The aim is to find, among 9 films that contain gallium, one with a band gap of 0.98 eV within 0.06 eV. Candidates are calculated one after the other with LDA in Quantum ESPRESSO. Earlier calculations give the mean nearest-neighbour distance for every candidate, as shown in the following table.

```
candidate,crystal structure,film,mean nearest-neighbour distance (Å)
GaInN2(11-20),P3m1,6.6 Å,1.9216
GaInAsN(11-20),P3m1,3.5 Å,2.0516
MnGa(110),P4/mmm,9.4 Å,2.5305
GaAgO2(11-20),P3m1,6.2 Å,1.9149
GaIn2P3(100),Imm2,6.0 Å,2.3904
ScGaN2(11-20),R-3m,4.6 Å,2.0192
GaAl3As4(11-20),R3m,8.0 Å,2.4172
AlGaInN3(001),P2_1,9.8 Å,1.8867
AlGaO3(100),C2/m,11.5 Å,1.8293
```

For films that contain gallium, earlier results indicate that the band gap is mostly smaller where the mean nearest-neighbour distance is larger. The choice of candidates follows this.

The search begins with AlGaO3(100). Its band gap is 3.26 eV. This lies above the target. With its larger mean nearest-neighbour distance of 2.4172 Å, GaAl3As4(11-20) is calculated next and gives 1.00 eV. This crystal meets the target of 0.98 eV within the tolerance, and the search stops.